Runs with PBE+D3(BJ) in VASP are used to find the biaxial strain in the (0001) plane that brings the density of Sn2TeSeS2 (P3m1) to 5.50 g/cm³, within 0.01 g/cm³. Calculations are available only at -2, -1, 0, +1 and +2 %.

The first run, at 0 %, gives 5.56 g/cm³. So far the result is too high, and stretching a crystal usually lowers its density. The search therefore continues with +1 %, giving 5.50 g/cm³. The search therefore ends, since the result is within the tolerance.